This page records a search for the pressure that gives ZnPbTe2 (P-6m2) a volume per atom of 33.50 Å³, within 0.10 Å³. All runs were made with PET-OMat-S+D3(BJ) in UPET. Runs may be carried out at 0, 0.5, 1, 1.5 and 2 GPa, and at no other settings.

A starting run at 0 GPa yields 35.67 Å³. Because pressure lowers the volume per atom, a value that is too high indicates on which side the next setting should lie. The setting 0.5 GPa was taken and yielded 34.84 Å³. The last two runs are joined by a straight line, which meets the target at about 1.31 GPa. The nearest setting, 1.5 GPa, gives 33.56 Å³. The target of 33.50 Å³ is reached within the tolerance. No further settings were tried.